## Computational screening of films that contain arsenic by ionisation energy

Using VASP with r2SCAN+rVV10, ionisation energy is calculated candidate by candidate to find which of 11 films that contain arsenic reaches 5.736 eV within 0.030 eV. Prior to these calculations, the geometries were relaxed using r2SCAN. As a starting point, the table below gives the band gap of each candidate from earlier calculations.

| candidate | crystal structure | film | band gap (eV) |
|---|---|---|---|
| BeSnAs2(110) | I-42d | 11.9 Å | 0.571 |
| AlGa2As3(11-20) | P3m1 | 10.0 Å | 1.061 |
| GaAlAs2(11-20) | R3m | 4.0 Å | 2.063 |
| BaRu2As2(101) | I4/mmm | 3.9 Å | 0.170 |
| Al2InSbAs2(100) | Imm2 | 10.5 Å | 0.857 |
| RuAs4(010) | P2_1/c | 10.2 Å | 0.208 |
| MgSiAs2(110) | I-42d | 4.2 Å | 1.407 |
| AlInAsP(100) | Pmn2_1 | 6.1 Å | 0.952 |
| Al3BiSbAs(11-20) | P3m1 | 8.6 Å | 0.957 |
| Al3SbAs2(11-20) | P3m1 | 4.1 Å | 2.110 |
| Ga2SbAs(11-20) | P3m1 | 8.3 Å | 1.301 |

Within films that contain arsenic, previous results link a larger band gap mostly to a higher ionisation energy. The next candidate is chosen with this in mind.

For MgSiAs2(110), the first candidate, the calculated ionisation energy is 5.642 eV. A larger band gap is needed, and GaAlAs2(11-20) (2.063 eV) is calculated next, returning 5.714 eV. Since this agrees with the target of 5.736 eV, the search ends with this crystal.